Target for this series: a volume per atom of 8.388 Å³ for ZrH2 (I4/mmm), within 0.040 Å³, by adjusting the pressure. Calculations are done with PBEsol in VASP 6.6.1. No settings other than 0, 4, 8 and 12 GPa could be computed in this series.

The initial run at 0 GPa returned 8.923 Å³. Since the value so far is too high and pressure lowers the volume per atom, the search continued with 8 GPa. This run gave 8.467 Å³.

The target was approached but not reached. The next run was therefore made further along, at 12 GPa, and it gave 8.274 Å³. The target of 8.388 Å³ is bracketed by the results for 8 GPa and 12 GPa, which are neighbours among the available settings. Both miss the tolerance, so no setting is accepted. The result for 8 GPa is the closest, at 8.467 Å³. By linear interpolation the target would be reached at about 9.6 GPa.